The uniaxial stress of TiMoCN (P3m1) as a function of strain along [0001] under uniaxial stress

In this example, runs with PBE in VASP are made at different settings of strain along [0001] under uniaxial stress until the uniaxial stress of TiMoCN (P3m1) lies within 0.40 GPa of -2.66 GPa. For this question, the available settings are -1, -0.5, +0.5 and +1 % only.

The first run, at -0.5 %, gives -1.95 GPa.

Result so far: too high. Physical basis for the next step: more stretching needs more tensile stress. Next setting: -1 %, giving -3.91 GPa. The target of -2.66 GPa falls between the results of two adjacent settings, -1 % and -0.5 %. Both miss the tolerance. The nearer result belongs to -0.5 % and is -1.95 GPa. On a straight line between the two results, the target is reached at about -0.68 %.